Calculations with PBE in the unnamed plane-wave code were used to locate the biaxial strain in the (100) plane at which the maximum zone-centre phonon frequency without LO shift of ZrO2 (Pca2_1) came to 670 cm⁻¹, within 2 cm⁻¹. Only the settings 0, +1, +2 and +3 % were available for the calculations.

We started at 0 % and obtained 697 cm⁻¹.

With the first result too high at an end of the available range, all remaining candidates lay on a single side. +2 % was tried next and gave 671 cm⁻¹.

The result was accordingly accepted as matching the target of 670 cm⁻¹, and the search was stopped.